The goal is a crystal with an effective electron mass of 0.500 mₑ, within 0.010 mₑ. The candidates are 9 crystals that contain tin. We compute them one after another with MS2 in GPAW 26.7.0. Structural relaxation preceded these calculations and used PBEsol.

Earlier calculations give the band gap of each candidate, as listed below.

\begin{tabular}{lrr}
\hline
candidate & structure & band gap (eV) \\
\hline
Si3SnC4 & P-43m & 1.937 \\
SrSnO3 & R-3 & 3.224 \\
Cs2SnI3Br3 & Fmm2 & 0.735 \\
SnSiO4 & P-4m2 & 1.703 \\
SnO2 & rutile & 1.401 \\
HfSiGeSnO8 & I-4m2 & 2.725 \\
MgSnO3 & R-3 & 3.100 \\
CsRbSnCl6 & F-43m & 3.111 \\
Si6Ge5Sn & P3m1 & 0.444 \\
\hline
\end{tabular}

Previous results on crystals that contain tin indicate that the effective electron mass is mostly larger where the band gap is larger. The search relies on this trend.

We start with Si6Ge5Sn, which gives 0.282 mₑ. The value lies below the target, so we move to a larger band gap. Si3SnC4 has 1.937 eV and gives 0.507 mₑ. The search is complete after two runs, as this crystal meets the target within the tolerance.